Using CP2K 2026.2 with PBE, the mean nearest-neighbour distance is calculated for one candidate at a time, to find which of 9 crystals that contain antimony has a value of 2.6939 Å, within 0.0040 Å. The mean atomic mass of each candidate is already known and is listed in the table below.

\begin{tabular}{lr}
\hline
candidate & mean atomic mass (u) \\
\hline
Al2GaSb3 (Cc) & 81.49 \\
Al2Ga2Sb3P (R3m) & 73.71 \\
SbTe4 (P4/mcc) & 126.43 \\
AlTlSb2 (P-4m2) & 118.72 \\
GeBiSbS4 (I-4m2) & 75.94 \\
Cu6SnSb (P4/mmm) & 77.72 \\
Al2In3Sb4P (R3m) & 91.64 \\
GaIn4SbAs4 (I-4m2) & 95.05 \\
HfRuSb (half-Heusler) & 133.77 \\
\hline
\end{tabular}

Previous results for crystals that contain antimony indicate that the mean nearest-neighbour distance is mostly larger where the mean atomic mass is higher. This relation guided the search.

Starting with HfRuSb, the mean nearest-neighbour distance comes out as 2.7647 Å.

The value is too high. The next choice is therefore AlTlSb2, which has a lower mean atomic mass of 118.72 u, and its result is 2.7784 Å.

The result for AlTlSb2 does not follow the rule of thumb and lies further from the target. This means that other things besides the mean atomic mass play a part, and the search goes on. Since the result is above the target, a crystal with a lower mean atomic mass is chosen next. This is Al2In3Sb4P, whose mean atomic mass is 91.64 u, and it gives 2.7104 Å.

A straight line through the two latest results points to a mean atomic mass near 85.07 u. The remaining candidate closest to this is Al2GaSb3 (81.49 u). The calculation yields 2.6956 Å.

This matches the target of 2.6939 Å within the tolerance, so the search among the crystals ends here.